Among 10 crystals of space group Pm-3m that contain nitrogen, we look for one with an elastic constant C11 of 266 GPa ± 20 GPa. Candidates are calculated one by one with PET-OMat-S in UPET 0.3.1.

Each candidate's mean nearest-neighbour distance, as found in earlier calculations, is given in the table.

```
candidate  mean nearest-neighbour distance (Å)
TiMo3N4                                 2.1559
Ti4C3N                                  2.1565
ScIn3N4                                 2.3335
GaCd3N                                  2.5213
Ni4N                                    2.0149
Mg3ZnN                                  2.3196
In4C3N                                  2.3931
Ti4CN3                                  2.1362
V3CdN                                   2.1768
Sc3SnN                                  2.4170
```

For crystals of space group Pm-3m that contain nitrogen, a larger mean nearest-neighbour distance has mostly gone with a lower elastic constant C11 in earlier results, and the choice follows this.

In4C3N is calculated first and gives 231 GPa. To raise the result, the next crystal has a smaller mean nearest-neighbour distance: ScIn3N4, 2.3335 Å, giving 261 GPa. That is the crystal we were looking for, found after two runs.